Dependence of the band gap of WMoO6 (P4cc) on biaxial strain in the (001) plane

At which biaxial strain in the (001) plane does the band gap of WMoO6 (P4cc) equal 0.75 eV, within 0.01 eV? The question is answered by LDA calculations in SIESTA 5.4.2. The structures used here had been relaxed previously with a separate method, r2SCAN. The setting can take only the values -2.25, -1.5, -0.75 and 0 %, and no others are available for calculation.

A first calculation at 0 % gives a value of 0.68 eV.

The value from the first run was too low, and that run already used an extreme setting. So the search can only go one way. -0.75 % comes next and gives 0.75 eV.

This result lies within the tolerance, and the search ended.